Screening crystals that contain oxygen by lattice thermal conductivity at 300 K

Which of 12 crystals that contain oxygen has a lattice thermal conductivity at 300 K of 34.16 W/(m K), within 2.00 W/(m K)? Each candidate is calculated in turn. The calculations use PET-OMat-S in UPET. Each candidate already has a calculated transverse speed of sound. The values are as follows.

\begin{tabular}{lrr}
\hline
candidate & structure & transverse speed of sound (km/s) \\
\hline
BiO2 & C2/c & 1.941 \\
LaAlO3 & R-3c & 4.250 \\
MgTiO3 & R-3 & 4.693 \\
CdP2O6 & P-31m & 3.981 \\
BaSrTaAlO6 & F-43m & 3.745 \\
Ba2MgTeO6 & Fm-3m & 3.313 \\
Al2CO & R-3m & 5.954 \\
Mg2SnO4 & Imma & 3.844 \\
SiO2 & rutile & 6.886 \\
SiO2 & P3\_121 & 4.137 \\
ScIn2Cu3O6 & C2/m & 2.820 \\
BPO4 & I-4 & 5.053 \\
\hline
\end{tabular}

The candidates are crystals that contain oxygen. For such crystals that contain oxygen, earlier results link a higher transverse speed of sound with a higher lattice thermal conductivity at 300 K in most cases. The choice relies on this link. The search starts with MgTiO3. The result is 8.91 W/(m K). That is too low. The next candidate has a higher transverse speed of sound. It is SiO2 (rutile), with a transverse speed of sound of 6.886 km/s. It gives 65.62 W/(m K). The last two results suggest, on a straight line, a transverse speed of sound of about 5.669 km/s. The nearest candidate still open is Al2CO (5.954 km/s). Its result is 11.74 W/(m K). No crystal was found. By the guiding rule, the transverse speed of sound should lie between 5.954 km/s and 6.886 km/s. None of the remaining candidates has a transverse speed of sound in that window. The nearest value was 11.74 W/(m K), for Al2CO. The target was 34.16 W/(m K).